Search over biaxial strain in the (0001) plane for Zr2HfTaN4 (P3m1). Goal: density = 10.87 g/cm³ within 0.02 g/cm³. Runs: PBE, VASP 6.6.1. Runs are available only at -1.5, -1, -0.5 and 0 %.

At 0 %: 10.67 g/cm³. Value so far is too low. Since stretching a crystal usually lowers its density, the next setting is -1 %, which gives 10.82 g/cm³. From a linear fit to the last two runs, target near -1.33 %. Closest setting -1.5 % gives 10.90 g/cm³. Between -1.5 % and -1 %, which are neighbours among the available settings, the result passes 10.87 g/cm³, but neither run is within tolerance. Best available: -1.5 %, 10.90 g/cm³. Estimated crossing by linear interpolation: about -1.31 %.